Matching a target effective electron mass within crystals that contain tungsten

The search looks among 11 crystals that contain tungsten for one with an effective electron mass of 1.15 mₑ, to within 0.06 mₑ. Candidates are calculated one after the other with PBEsol in VASP. The candidates and their band gap, as found in earlier calculations, are as follows.

```
candidate   structure  band gap (eV)
Ba2WTeO8          I-4          3.006
K2WO4            C2/m          4.537
W2TeO9          P-3m1          1.755
Na6WPbO8           P2          1.787
Li2W2O7           P-1          3.512
K2CuWF6         Fm-3m          0.298
W3Ge2SnO15         Cm          1.934
ScInW2O8        P-3m1          3.109
LiLaW2O8          I-4          4.033
W3MoS12            P4          0.919
Sr2MgWO6         I4/m          3.017
```

In earlier results for crystals that contain tungsten, band gap and effective electron mass have mostly risen together, a larger band gap going with a larger effective electron mass. This helps decide which candidate to try.

1. The calculation for Na6WPbO8, the first candidate, gives 0.64 mₑ.
2. Too low, so Ba2WTeO8 is tried next, with a larger band gap of 3.006 eV. Its result is 0.96 mₑ.
3. On a straight line through the two latest results, the target corresponds to a band gap near 3.730 eV. Next is Li2W2O7, the closest of those left at 3.512 eV. It gives 3.35 mₑ.
4. A linear estimate places the target at a band gap of about 3.046 eV. The nearest candidate still available is Sr2MgWO6, with 3.017 eV, and its result is 1.16 mₑ.

That matches the target of 1.15 mₑ, and the search stops with this crystal.